Which strain along a shortest lattice vector under uniaxial stress gives AuHO2 (single layer) a minimum direct gap of 4.49 eV, within 0.02 eV? Calculations with PBE0@PBE in GPAW settle this. The crystal structures used here are relaxed beforehand with PBE. We pick the answer from -1.5, -0.75, 0, +0.75 and +1.5 %, because those are the only settings we can run.

The first run, at 0 %, gives 4.28 eV.

This is too low, and one run does not show which way to go, so we try -1.5 % next. It gives 4.49 eV.

That is close enough to the target of 4.49 eV, and the search ends.